Target: volume per atom of Ca (fcc) equal to 41.6 Å³ ± 0.3 Å³, varying the pressure. Method: PBE, run in the unnamed plane-wave code. Only the settings -2, -1, 0, 0.3, 1.8, 3, 4.2, 9, 30 and 60 GPa can be computed.

The first run, at 0 GPa, gives 42.2 Å³.

Present result: too high. Relevant relation: pressure lowers the volume per atom. Next setting: 0.3 GPa. Result at 0.3 GPa: 41.5 Å³. The deviation from 41.6 Å³ is within the tolerance. The search is complete after two runs.